For VC (rock salt), the thickness of a film with (001) faces is adjusted until the calculated surface energy lies within 0.002 J/m² of 0.999 J/m². All runs use PET-OMat-S in UPET 0.3.1. The set of permitted settings is restricted to 4.1, 10.3, 16.5 and 22.6 Å.

The first run, at 10.3 Å, gives 1.009 J/m². The value is above the target. To find which way the setting must move, a second run is made at 16.5 Å, which gives 1.000 J/m². The deviation from 0.999 J/m² is within the tolerance. The search is complete after two runs.